## Tuning SiGe3 (R-3m) to a wanted density by varying the biaxial strain in the (0001) plane

The question is at which biaxial strain in the (0001) plane the density of SiGe3 (R-3m) reaches 4.56 g/cm³, within 0.01 g/cm³. I answered it with PBEsol calculations in VASP. The settings available are 0, +1, +2 and +3 %. No other values can be run.

A first calculation at 0 % comes out at 4.64 g/cm³. At this point the result is too high. The physics helps here: stretching a crystal usually lowers its density. So +1 % is the sensible next step, and it returns 4.56 g/cm³. That is within the tolerance, so the search stops here.